## A crystal with a chosen mean nearest-neighbour distance among crystals of space group P6_3/m

I ask which of 12 crystals of space group P6_3/m has a mean nearest-neighbour distance of 2.045 Å, within 0.030 Å, and calculate the mean nearest-neighbour distance for one candidate at a time with r2SCAN in the unnamed code.

The mean atomic mass of each candidate is already known and is listed below.

| candidate | mean atomic mass (u) |
|---|---|
| Lu3Ru2 | 145.4 |
| Ge3As4 | 73.9 |
| InMo3Te3 | 112.2 |
| Ge3P4 | 48.8 |
| Sn3N4 | 58.9 |
| Sr3GaN3 | 53.5 |
| Si3P4 | 29.7 |
| Sn3P4 | 68.6 |
| BaMo3Te3 | 115.4 |
| Ba4Ta2O9 | 70.3 |
| Ge3N4 | 39.1 |
| Sn3As4 | 93.7 |

In earlier results for crystals of space group P6_3/m, crystals with a higher mean atomic mass mostly had a larger mean nearest-neighbour distance. I rely on this when picking the next candidate. Beginning with Lu3Ru2, I get 2.758 Å. The value exceeds the target. Next comes Ba4Ta2O9, with a lower mean atomic mass of 70.3 u, and it gives 2.153 Å. A linear estimate from the last two results places the target near a mean atomic mass of 56.9 u. The closest remaining candidate is Sn3N4 (58.9 u). It gives 2.030 Å. That meets the target: Sn3N4 gives 2.030 Å, after three runs in all.